Here the question is at what share of O replaced by N the gap between filled and empty levels of Al2O3 (C2/m) comes to 1.771 eV within 0.030 eV, and it is answered by PBE+D4 calculations run in CP2K. Prior to computing the properties, each structure was relaxed with PBEsol. Runs are restricted to 0, 5.56, 8.33 and 16.67 %.

A value of 4.587 eV is obtained in the first run, at 0 %. At the outermost setting the value already exceeded the target, which leaves settings on one side only. Of these, 5.56 % is run next, with a result of 1.784 eV. The result meets the target of 1.771 eV within the tolerance, which ends the search.